For SiS2 (I-42d), we seek the biaxial strain in the (001) plane giving a band gap of 4.677 eV, with a tolerance of 0.009 eV, from G0W0@PBE calculations carried out in ABINIT. The geometries entering these calculations had been relaxed with PBE. Calculations are available only at -0.8, 0, +0.8 and +1.6 %.

The first run, at 0 %, gives 4.620 eV. Since the result falls short of the target and the direction of change is not yet known, a second run follows at +1.6 %, yielding 4.732 eV. A straight line through the two most recent points meets the target near +0.81 %. The run at +0.8 %, the nearest possible setting, yields 4.675 eV. This meets the target: at +0.8 %, the value is 4.675 eV.

In order of execution, the runs are as follows.

| strain (%) | band gap (eV) |
|---|---|
| 0 | 4.620 |
| 1.6 | 4.732 |
| 0.8 | 4.675 |